### Sc3AlGa2N6 (Cm): the pressure needed for a wanted lattice parameter a

Question: what pressure gives Sc3AlGa2N6 (Cm) a lattice parameter a of 11.136 Å, within 0.030 Å? The runs below use r2SCAN as implemented in the unnamed plane-wave code. The settings I can compute are limited to 0, 4, 8, 12 and 16 GPa.

The first run, at 16 GPa, gives 10.927 Å. Result so far: too low. It is known that pressure usually shortens the lattice parameters, which points to 12 GPa. That run gives 11.034 Å. A linear estimate from the two latest runs gives about 8.2 GPa. The closest setting I can use is 8 GPa. It gives 11.139 Å. That is within the tolerance, so the search ends here.